# A target work function among films with (100) faces that contain germanium

Which of 16 films with (100) faces that contain germanium has a work function of 3.951 eV, within 0.050 eV? Calculations with PBE in GPAW are run for one candidate at a time. For each candidate, earlier calculations provide the mean nearest-neighbour distance. They are summarised below.

```
candidate	crystal structure	film	mean nearest-neighbour distance (Å)
CoPtGe2(100)	Pmn2_1	7.2 Å	2.38
GeAs(100)	I4mm	16.8 Å	2.52
NaCdAu2Ge2(100)	Imm2	8.6 Å	2.71
PdIrGe(100)	P4/nmm	5.8 Å	2.48
LaMnFeGe2(100)	I-4m2	8.2 Å	2.50
WGe2(100)	I4/mmm	6.7 Å	2.65
Ti2W5Si5Ge3(100)	–	8 Å, Ti at the surface	2.60
NiPtGe(100)	I-4m2	3.9 Å	2.38
Co3PdGe4(100)	C2/m	11.6 Å	2.40
SrSc2HfGe2(100)	I4mm	8.5 Å	2.82
Pd2SiGe(100)	Pmn2_1	7.0 Å	2.44
TiVGe2(100)	Immm	7.1 Å	2.57
NaAlGe(100)	P4/nmm	6.3 Å	2.76
CoCuGe2(100)	Pmn2_1	3.5 Å	2.39
TiTaSiGe(100)	Pmn2_1	5.2 Å	2.53
LaIrGe3(100)	I4mm	4.5 Å	2.63
```

Among films with (100) faces that contain germanium, a larger mean nearest-neighbour distance mostly goes with a smaller value of the work function, according to earlier results. The search uses this relation.

1. The search starts with TiVGe2(100), which gives 4.059 eV.
2. Since the result is too high, a candidate with a larger mean nearest-neighbour distance is chosen. Ti2W5Si5Ge3(100) has a mean nearest-neighbour distance of 2.60 Å and gives 4.165 eV.
3. Contrary to the expected trend, Ti2W5Si5Ge3(100) takes the value further from the target. This shows that the mean nearest-neighbour distance is not the only factor. The search continues. Since the result is too high, a candidate with a larger mean nearest-neighbour distance is chosen. WGe2(100) has a mean nearest-neighbour distance of 2.65 Å and gives 4.760 eV.
4. The result for WGe2(100) moved away from the target, against the rule of thumb. The mean nearest-neighbour distance is therefore not all that counts. The search goes on. Since the result is too high, a candidate with a larger mean nearest-neighbour distance is chosen. SrSc2HfGe2(100) has a mean nearest-neighbour distance of 2.82 Å and gives 2.604 eV.
5. A linear estimate based on the two most recent results suggests a mean nearest-neighbour distance of about 2.71 Å. The nearest remaining crystal is NaCdAu2Ge2(100), whose mean nearest-neighbour distance is 2.71 Å. It gives 3.937 eV.

With this result the sought crystal is found. The search is complete.